We want the density of MoN (NiAs type) at 9.31 g/cm³, within 0.01 g/cm³. Calculations with LDA in SIESTA 5.4.2 tell us which strain along [0001] under uniaxial stress achieves this. The answer has to come from a fixed set of settings, because runs are possible only at -2.4, -1.2, 0, +1.2 and +2.4 %.

Our first setting is 0 %. It gives 9.41 g/cm³.

So far the result is too high. We know that stretching a crystal usually lowers its density. This points us to +2.4 %, and the run there gives 9.31 g/cm³. This result meets the target within the tolerance, and the search ends.